To find which of 10 crystals that contain lead reaches a Young's modulus of 221.1 GPa within 7.0 GPa, the candidates are calculated one after another with VASP 6.6.1 at the optB88-vdW level. The table below lists the mean nearest-neighbour distance of each candidate, taken from earlier calculations.

| candidate | structure | mean nearest-neighbour distance (Å) |
|---|---|---|
| PbTiO3 | cubic perovskite | 2.14 |
| Pb2TeSe | R-3m | 3.15 |
| SnPbO3 | cubic perovskite | 2.22 |
| YPb3 | Cu3Au type | 3.45 |
| HfPbO3 | cubic perovskite | 2.24 |
| Ca3PbO | Pm-3m | 2.62 |
| Pb3SeS2 | P-3m1 | 3.01 |
| PbZrO3 | cubic perovskite | 2.26 |
| Ba3PbO | Pm-3m | 2.98 |
| Sr3PbO | Pm-3m | 2.79 |

Earlier results for crystals that contain lead show that those with a larger mean nearest-neighbour distance mostly have a lower Young's modulus, and this trend guided the choice of candidates.

Calculated first, PbZrO3 has a Young's modulus of 209.8 GPa. The value lies below the target, which points to a candidate whose mean nearest-neighbour distance is smaller. For SnPbO3, with 2.22 Å, the result is 217.5 GPa. This value matches the target of 221.1 GPa within the tolerance, so this crystal is the one sought.